This search concerns Ti (hcp): which biaxial strain in the (10-10) plane brings its volume per atom to 18.579 Å³, within 0.050 Å³? Each run is a calculation with GFN1-xTB in tblite 0.8.0. The available settings are limited to -2.4, -1.2, 0, +1.2 and +2.4 %, and no runs can be made at other values.

The search begins at 0 %, with a result of 18.229 Å³. The value obtained is too low. Physically, stretching a crystal usually gives it more volume. The search accordingly proceeds to +1.2 %, with a result of 18.460 Å³.

Going further in the same direction, to +2.4 %, gives 18.707 Å³. Since +1.2 % and +2.4 % are neighbours among the available settings and bracket the target of 18.579 Å³ without either meeting the tolerance, no suitable setting exists. The better of the pair is +1.2 %, which gives 18.460 Å³. A linear fit between the two results puts the crossing at about +1.8 %.